For Ge3Sn (R3m), the share of Ge replaced by P is sought at which the lattice parameter c equals 20.307 Å to within 0.020 Å. The calculations use LDA in SIESTA. The available settings are limited to 0, 4.76, 8.33 and 16.67 %, and no runs can be made at other values.

The initial run at 0 % gives a value of 20.445 Å. The first value, obtained at the extreme setting, exceeds the target. Only one side is left open, and the next run, with 4.76 %, gives 20.348 Å. A linear estimate through the two latest runs gives about 6.8 %. The run at the nearest setting, 8.33 %, yields 20.270 Å. Neither 4.76 % nor 8.33 % gives a result within the tolerance, although the target of 20.307 Å lies between them and no setting exists between the two. Of these, 8.33 % is closer, with 20.270 Å. By a straight line between the two results, the target would be reached at about 6.6 %.